# Targeting a prescribed mean nearest-neighbour distance of W3Si5Ge (Fmm2) via the biaxial strain in the (001) plane

For W3Si5Ge (Fmm2), the biaxial strain in the (001) plane required for a mean nearest-neighbour distance of 2.590 Å within 0.001 Å is located by successive PET-MAD-S 1.6 runs in UPET 0.3.1. Calculations are available only at the following settings: 0, +1.5, +3 and +4.5 %.

The first setting, 0 %, yields 2.593 Å. With the first result, obtained at the end of the range, exceeding the target, the remaining candidates all lie on one side. +1.5 % follows and yields 2.590 Å. As this is within tolerance of the target value, no further runs are needed.